**Finding the biaxial strain in the (001) plane that gives ZnPtO2 (P4/nmm) the wanted minimum direct gap**

Using SCAN in VASP, we look for the biaxial strain in the (001) plane at which ZnPtO2 (P4/nmm) reaches a minimum direct gap of 1.345 eV, allowing 0.010 eV either way. Before these calculations, all structures were relaxed with rev-vdW-DF2. Only a fixed set of settings is available for runs, namely -2.25, -1.5, -0.75 and 0 %.

The first result, at 0 %, is 1.134 eV.
The first run already used the setting at one end of the range, and the result came out too low. That leaves only the settings on one side, so the next run uses -1.5 %, which gives 1.322 eV.
The step helped but did not get us there, so we push on to -2.25 %, which gives 1.380 eV.
Neither -2.25 % nor -1.5 % gets within the tolerance, even though the target of 1.345 eV lies between their results and no other setting sits between them. -1.5 % comes closest with 1.322 eV. Drawing a straight line between the two results gives about -1.80 % for the target.